Candidates from crystals that contain oxygen with a required volume per atom

We look for a crystal among 10 crystals that contain oxygen whose volume per atom is 13.6 Å³, to within 0.1 Å³. Each candidate is calculated in turn with PET-OMat-S, using UPET 0.3.1. Each candidate's mean atomic mass, which is known beforehand, is given below.

<table>
<tr><th>candidate</th><th>mean atomic mass (u)</th></tr>
<tr><td>Ti3SnO8 (Immm)</td><td>32.53</td></tr>
<tr><td>TiMn2MoO6 (R3)</td><td>34.97</td></tr>
<tr><td>IrWO5 (Amm2)</td><td>65.15</td></tr>
<tr><td>Sc2FeBiO6 (Cm)</td><td>45.07</td></tr>
<tr><td>SnO2 (Pbcn)</td><td>50.24</td></tr>
<tr><td>TaW2O8 (Amm2)</td><td>61.51</td></tr>
<tr><td>Ba2TiVO6 (P4/mmm)</td><td>46.95</td></tr>
<tr><td>Nb3O7F (Cmmm)</td><td>37.25</td></tr>
<tr><td>CrFeO3 (R-3)</td><td>31.17</td></tr>
<tr><td>ZrHf2TiO8 (P1)</td><td>52.01</td></tr>
</table>

The choice of candidates is guided by earlier results for crystals that contain oxygen, in which a higher mean atomic mass mostly came with a larger volume per atom.

1. For SnO2, the first crystal calculated, the result is 12.4 Å³.
2. Since the value is too low, the next candidate is TaW2O8, with a higher mean atomic mass of 61.51 u. Its result is 12.2 Å³.
3. For TaW2O8 the value moved the wrong way, which shows that the mean atomic mass is not the only factor. The search continues from here. Since the value is too low, the next candidate is IrWO5, with a higher mean atomic mass of 65.15 u. Its result is 13.6 Å³.

This crystal therefore meets the requirement, which completes the search.